The search covers 10 films with (11-20) faces, looking for one with an electron affinity of 4.13 eV, within 0.09 eV. Each candidate is calculated separately with LDA in CP2K. Before these calculations, the crystal structures were relaxed with PBE. Earlier calculations give the band gap of each candidate, as listed below.

| candidate | crystal structure | film | band gap (eV) |
|---|---|---|---|
| CdSnTe3(11-20) | R3m | 6.5 Å | 0.2 |
| Al2CS(11-20) | R3m | 13.8 Å | 0.8 |
| Al2Ga2AsP3(11-20) | R3m | 5.9 Å | 0.4 |
| ZnHg4S5(11-20) | R3m | 8.3 Å | 0.9 |
| YAlO3(11-20) | R-3c | 8.0 Å | 3.7 |
| Y2SeO2(11-20) | P-3m1 | 7.7 Å | 1.9 |
| SiGe(11-20) | P3m1 | 4.0 Å, H-capped | 2.1 |
| AlIn2AsP2(11-20) | P3m1 | 4.2 Å | 1.9 |
| MgZnO2(11-20) | R3m | 8.2 Å | 1.7 |
| MgCdSe2(11-20) | P3m1 | 6.5 Å | 2.0 |

The search is guided by earlier results for films with (11-20) faces, in which a larger band gap usually came with a smaller electron affinity.

The first candidate is CdSnTe3(11-20), with an electron affinity of 5.00 eV.

The value is above the target, so the next choice is ZnHg4S5(11-20), with a larger band gap of 0.9 eV, and it gives 4.95 eV.

That is too high, so the next candidate should have a larger band gap: Y2SeO2(11-20), at 1.9 eV. It gives 2.70 eV.

If the last two results are joined by a straight line, the target falls at a band gap of roughly 1.3 eV. Of the remaining crystals, MgZnO2(11-20) (1.7 eV) is nearest, and it yields 4.08 eV.

The value lies within the tolerance, which makes this crystal the answer to the search.